Among 16 crystals that contain oxygen, I searched for one whose density is 5.89 g/cm³ to within 0.10 g/cm³. Each candidate was calculated separately with SevenNet-l3i5 in SevenNet.

I list the candidates with their mean atomic mass, which was available before the search.

| candidate | structure | mean atomic mass (u) |
|---|---|---|
| LaTa2TlO7 | P4/mmm | 74 |
| BaSrTi2O6 | Fm-3m | 42 |
| Na2Pb6BiSbO12 | R-3 | 82 |
| ZnSn2PbO4 | I4mm | 72 |
| Mg2ScTaO6 | P4/mmm | 37 |
| ScTaO4 | Cmc2_1 | 48 |
| MgZnGeO4 | Imma | 32 |
| BaZr2SnO6 | P4/mmm | 53 |
| Na2SO4 | Fddd | 20 |
| BaZrNbPbO6 | F-43m | 62 |
| BaTiO3 | cubic perovskite | 47 |
| HfTiO4 | P2/c | 48 |
| Ba3ZrSn2O9 | P-3m1 | 59 |
| MgZn3O4 | R3m | 36 |
| HfSiO4 | Pc | 45 |
| Sr2LaRuO6 | R-3 | 51 |

Earlier results for crystals that contain oxygen show that those with a higher mean atomic mass mostly have a higher density. I use this to guide the choice.

I began with Mg2ScTaO6, whose density I calculated as 4.82 g/cm³. Since the value falls short of the target, I took Sr2LaRuO6, whose mean atomic mass is higher at 51 u. The result was 5.60 g/cm³. The result is below the target. Next came BaZr2SnO6, with a higher mean atomic mass of 53 u, which gave 5.88 g/cm³. This crystal is the one I was looking for.